## Thickness of a film with (100) faces and the minimum direct gap of PbO2 (rutile)

The task is to find the thickness of a film with (100) faces that brings the minimum direct gap of PbO2 (rutile) to 0.47 eV. A deviation of up to 0.03 eV is accepted. We use PBEsol in VASP. Only the settings 5, 7.5, 10 and 12.5 Å are available for runs.

A first run at 5 Å gives 0.92 eV.

The search started from an extreme setting. That run gave a value that was too high. All remaining settings therefore lie on one side. The next choice was 10 Å, which gave 0.45 eV.

This meets the target of 0.47 eV within the tolerance. The search ends after two runs.